This section searches 12 crystals of space group I4/mmm for one whose shear modulus is 80 GPa, within 4 GPa. Each candidate is calculated separately with PBE in the unnamed code.

For each candidate, the volume per atom has been determined in earlier calculations:

| candidate | volume per atom (Å³) |
|---|---|
| YScSn | 26.695 |
| K3Na2Br5 | 33.966 |
| Ba4Zr2SnPbO12 | 15.237 |
| YScGe | 23.377 |
| Y2InTl5 | 26.979 |
| YScPb | 27.517 |
| BaMnBiP | 27.556 |
| In4Ag | 25.026 |
| YAlIn2N4 | 12.519 |
| YScSi | 22.857 |
| Na4LiF5 | 12.220 |
| Sc4GaN5 | 11.205 |

The choice was guided by a trend found in earlier results for crystals of space group I4/mmm: where the volume per atom is larger, the shear modulus is mostly lower. The first calculation, for YScGe, yields a shear modulus of 48 GPa. The value falls short of the target. The next candidate therefore has a smaller volume per atom: Ba4Zr2SnPbO12, at 15.237 Å³, which gives 82 GPa. As the result lies within the tolerance, the search ended with this crystal.